PBE calculations in VASP 6.6.1, done one candidate at a time, are used to find which of 12 crystals of two elements has a density within 0.40 g/cm³ of 2.86 g/cm³.

The mean atomic mass of each candidate is already known and is listed below.

```
candidate    structure  mean atomic mass (u)
SiC              P-3m1                  20.0
Zr2Mo             Fmmm                  92.8
PtRu5            P-6m2                 116.7
Si2Sn           P6/mmm                  58.3
HfW2       cubic Laves                 182.1
Ni2H              R-3m                  39.5
TiMo              Pmm2                  71.9
Al3Co            P-3m1                  35.0
TaV2       cubic Laves                  94.3
AlTl2           I4/mmm                 145.2
PdTe2             Pa-3                 120.5
RhRu11            Pmm2                 101.2
```

Earlier results for crystals of two elements show that those with a higher mean atomic mass mostly have a higher density, and we use this to guide the choice.

1. The first candidate is AlTl2, and its density comes out as 8.88 g/cm³.
2. This is too high, so we move to a crystal with a lower mean atomic mass: Si2Sn, with 58.3 u. It gives 4.74 g/cm³.
3. Since the result is above the target, the next candidate should have a lower mean atomic mass. We choose Al3Co (35.0 u), which gives 4.04 g/cm³.
4. The result is too high. Going to a lower mean atomic mass leads us to SiC (mean atomic mass 20.0 u), with a result of 3.05 g/cm³.

This crystal meets the target within the tolerance, and no further candidates need to be checked.